Our question is which of 14 cadmium-doped crystals that contain phosphorus has a maximum gap near the Fermi level of 0.91 eV, allowing a tolerance of 0.03 eV. We calculate the maximum gap near the Fermi level with PBEsol in the unnamed code, one candidate after another. The distance to the site's neighbours of each candidate is already known from earlier calculations, and the table below lists it.

```
candidate,crystal structure,defect,mean distance to neighbours (Å)
GaIn3P4,Amm2,"Cd-doped, cell of 32 atoms",2.500
GaP,wurtzite,"Cd-doped, −0.75% biaxial strain in the (0001) plane, cell of 36 atoms",2.472
AlIn3P4,P-42m,"Cd-doped, −2.4% biaxial strain in the (001) plane, cell of 32 atoms",2.511
GaInP2,P-4m2,"Cd-doped, cell of 32 atoms",2.521
Na4TiP2O9,Cmme,"Cd-doped, cell of 32 atoms",2.308
GaIn3AsP3,Cm,"Cd-doped, cell of 32 atoms",2.527
AlGa3As2P2,Cm,"Cd-doped, cell of 32 atoms",2.545
AlIn5AsP5,P3m1,"Cd-doped, cell of 48 atoms",2.559
Cu2AgPS4,I-42m,"Cd-doped, cell of 32 atoms",2.503
Zn3P2,P4_2/nmc,"Cd-doped, cell of 40 atoms",2.578
Li3P,P6_3/mmc,"Cd-doped, +2% biaxial strain in the (0001) plane, cell of 72 atoms",2.787
Al4Ga3P7,R3m,"Cd-doped, cell of 42 atoms",2.499
Ga3AsP2,Cmc2_1,"Cd-doped, cell of 24 atoms",2.503
Al2GaInP4,R3m,"Cd-doped, cell of 32 atoms",2.490
```

Earlier results for cadmium-doped crystals that contain phosphorus show that those with a larger distance to the site's neighbours mostly have a smaller maximum gap near the Fermi level, and we can use this to guide our choice.

For Cd-doped AlIn5AsP5, the first candidate, the result is 0.57 eV. This is too low, so we next try a crystal with a smaller distance to the site's neighbours: Cd-doped GaInP2, whose distance to the site's neighbours is 2.521 Å. It gives 0.91 eV. Since this result falls within the tolerance, we have found the crystal that matches 0.91 eV, after two runs.